Which of 14 crystals that contain tellurium has a Young's modulus of 70.8 GPa, within 2.0 GPa? We calculate the Young's modulus for one candidate at a time, using PET-OMAD-S in UPET. The volume per atom of each candidate has been calculated before. These results are collected below.

| candidate | structure | volume per atom (Å³) |
|---|---|---|
| Ge4Te2SeS | C2/m | 22.92 |
| Ge3Sn2Te2Se3 | R3m | 25.36 |
| Mg2HgTe2Se | I-4m2 | 31.20 |
| Pd2TeSe2S | P2_1 | 22.82 |
| ZnIn2Te4 | I-4 | 32.63 |
| BeCd2TeSe2 | P3m1 | 26.04 |
| Mg6SiTe2C | Fm-3m | 20.97 |
| Mg3ZnTeSe2S | Amm2 | 25.80 |
| Zn5TeSeS3 | C222 | 21.43 |
| Zn6Te5Se | P-4m2 | 27.03 |
| AlGaHgTe4 | I-4 | 31.49 |
| Mg6TeSe5 | R3 | 27.24 |
| MgCd2Te2Se | P3m1 | 31.65 |
| LiScTeS | Pmm2 | 21.70 |

Among crystals that contain tellurium, a larger volume per atom has mostly gone with a lower Young's modulus in earlier results. This helps us decide which candidate to try.

The search opens with Mg3ZnTeSe2S, whose Young's modulus turns out to be 42.5 GPa. The result falls short of the target. So we look for a smaller volume per atom and take Mg6SiTe2C, with 20.97 Å³. Its result is 71.1 GPa. This is within the tolerance of the target, so this crystal is the one we were looking for.